We look among 12 crystals of four elements for one with a band gap of 5.994 eV, within 0.200 eV. The candidates are calculated one after the other with PBE0@PBE, using GPAW 26.7.0. All structures had first been relaxed with PBEsol, and the calculations were then done on them.

The mean atomic mass is already known for every candidate and is listed in the table below.

<table>
<tr><th>candidate</th><th>structure</th><th>mean atomic mass (u)</th></tr>
<tr><td>Na2SnPbI6</td><td>P4/mmm</td><td>113.3</td></tr>
<tr><td>LaYAl2O6</td><td>Imm2</td><td>37.8</td></tr>
<tr><td>K2TeI3Cl3</td><td>R3m</td><td>77.0</td></tr>
<tr><td>LaBi2ClO4</td><td>P4/mmm</td><td>82.0</td></tr>
<tr><td>Cs2CdPbF6</td><td>R-3m</td><td>69.9</td></tr>
<tr><td>RbLuAsI</td><td>R3m</td><td>115.6</td></tr>
<tr><td>Ba2LaSbO6</td><td>C2/m</td><td>63.1</td></tr>
<tr><td>LaLuAl2O6</td><td>Imm2</td><td>46.4</td></tr>
<tr><td>Y2SiGeO7</td><td>Cm</td><td>35.5</td></tr>
<tr><td>SnPbBi2O6</td><td>R32</td><td>84.0</td></tr>
<tr><td>ZnAg2GeS4</td><td>I-4</td><td>60.2</td></tr>
<tr><td>K2CdCl2F2</td><td>I4/mmm</td><td>42.8</td></tr>
</table>

Among crystals of four elements, a higher mean atomic mass has mostly gone together with a smaller band gap in earlier results, and this is used to choose among the candidates.

The search begins with Y2SiGeO7, for which the calculation gives 7.128 eV.

As the result lies above the target, the next choice is K2CdCl2F2, with a higher mean atomic mass of 42.8 u. It gives 5.651 eV.

From the last two results, a straight line suggests a mean atomic mass of about 41.1 u. The remaining candidate closest to this is LaYAl2O6 (37.8 u), giving 6.803 eV.

This brings the search to a close after three runs. The target was 5.994 eV, and the results indicate that the wanted crystal should have a mean atomic mass between 37.8 u and 42.8 u. Since no untried candidate lies between these values, nothing further is computed. The best approach came from K2CdCl2F2, at 5.651 eV.